# Crystals that contain fluorine: matching a target volume per atom

The task is to find which of 10 crystals that contain fluorine has a volume per atom of 11.70 Å³, within 0.40 Å³. The volume per atom is calculated for one candidate at a time, with PBE in VASP. Known values of the mean atomic mass for the candidates are these.

| candidate | structure | mean atomic mass (u) |
|---|---|---|
| BF | I-4m2 | 14.90 |
| MgAg2F6 | Fm-3m | 39.34 |
| LaO2F2 | I4/mmm | 41.78 |
| Sc3ZrF2 | P6/mmm | 44.01 |
| SmIrF | P4/mmm | 120.53 |
| TaBr4F | F-43m | 86.59 |
| RbWF3 | cubic perovskite | 65.26 |
| Y2F | CdI2 type | 65.60 |
| Si2F | P6/mmm | 25.06 |
| B3F2 | P-3m1 | 14.09 |

Earlier results for crystals that contain fluorine show a trend. Those with a higher mean atomic mass mostly have a larger volume per atom. This guides the choice. The rule applies only to crystals that contain fluorine.

The first candidate is Y2F. Its volume per atom comes out at 22.33 Å³.

This lies above the target. The search moves to a lower mean atomic mass. The candidate is Si2F (25.06 u), and it gives 13.86 Å³.

A linear estimate from the last two results points to a mean atomic mass near 14.72 u. The closest candidate left is BF, with 14.90 u. Its result is 13.98 Å³.

The value for BF lies further off than before. Other things besides the mean atomic mass matter. The search proceeds. A value that is too high calls for a lower mean atomic mass, so B3F2, whose mean atomic mass is 14.09 u, is calculated next, giving 11.68 Å³.

The match is found. The search ends here, after four runs.